We look for the biaxial strain in the (0001) plane that brings the density of TiPbCl6 (R3) to 3.48 g/cm³ within 0.01 g/cm³, using rev-vdW-DF2 in Quantum ESPRESSO. The set of possible settings consists of 0, +1, +2 and +3 % and nothing in between.

We begin with 0 %. The result is 3.53 g/cm³. We know that stretching a crystal usually lowers its density. With the current value too high, this points to +1 %, which yields 3.48 g/cm³. That is close enough to the target 3.48 g/cm³, and the search ends. It takes two runs in total.